The goal is a lattice parameter a of 9.988 Å for Al5AgS8 (F-43m), within 0.020 Å. We change the pressure and calculate the lattice parameter a with PBE, using GPAW. You can run the calculation at 0, 3, 6, 9 and 12 GPa, but at no other setting.

The search starts at 0 GPa, with a result of 10.189 Å. The value so far is too high. Since pressure usually shortens the lattice parameters, we move to 6 GPa. It gives 9.979 Å. This is within the tolerance, so the search ends. By interpolation between the runs, the value 9.988 Å lies at about 5.74 GPa.